We have 14 films that contain chlorine, and we want to find one with an ionisation energy of 6.28 eV, within 0.10 eV. The ionisation energy is calculated with PBEsol in Quantum ESPRESSO, one candidate at a time.

Earlier calculations give us the band gap of every candidate. These values are collected in the following table.

```
candidate          crystal structure                     film  band gap (eV)
Na4TlBrCl4(11-20)               R-3m                    8.1 Å            3.5
CuCl(11-20)                 wurtzite                    9.3 Å            1.3
CsRbCl2(10-10)                 P-3m1                   16.0 Å            4.5
Bi4PClO4(010)                   C2/m                    7.7 Å            1.0
KCl(001)                   rock salt                   15.6 Å            5.0
BaCaH2Cl2(100)                     –   9 Å, Ca at the surface            3.8
Cu2BrCl(010)                  Pmc2_1                   19.8 Å            0.8
CsAgCl2(001)                       –  11 Å, Ag at the surface            2.7
Mg3H2Cl4(100)                 I4/mmm                   10.9 Å            4.1
CsSrCl3(110)                    Cmcm                   12.4 Å            4.7
CaBrCl(111)                        –   8 Å, Br at the surface            4.9
Cs2BrClO6(010)                    Cm                    6.4 Å            4.4
BaHCl(100)                    P4/nmm                   10.9 Å            3.3
Li3AgPCl(11-20)                  R3m                   10.6 Å            1.5
```

When we choose among the candidates, a pattern from earlier results helps. In films that contain chlorine, those with a larger band gap mostly also have a higher ionisation energy.

We start with Bi4PClO4(010), whose ionisation energy comes out as 4.54 eV. Too low. So the next pick has a larger band gap. BaCaH2Cl2(100), with 3.8 eV, gives 5.92 eV. If we draw a straight line through the last two results, it reaches the target at a band gap of roughly 4.5 eV. The closest remaining candidate is CsRbCl2(10-10) (4.5 eV), which gives 6.29 eV. That is within the tolerance, which means we have found the crystal we wanted.